This search looks for the pressure at which the lattice parameter a of FePb2BiO6 (Fm-3m) equals 8.043 Å, to within 0.007 Å. All runs are done with PBEsol in VASP. The search is limited to the settings 0, 2.5, 5 and 7.5 GPa, since runs are possible there and nowhere else.

Starting at 0 GPa, the calculation gives 8.136 Å.

So far the result is too high. It is known that pressure usually shortens the lattice parameters. This points to 2.5 GPa as the next setting, which gives 8.087 Å.

By a linear estimate from the last two runs, the target lies at about 4.7 GPa. The next run uses the nearest setting, 5 GPa, and gives 8.042 Å.

That meets the target within the tolerance, so the search finishes with three runs.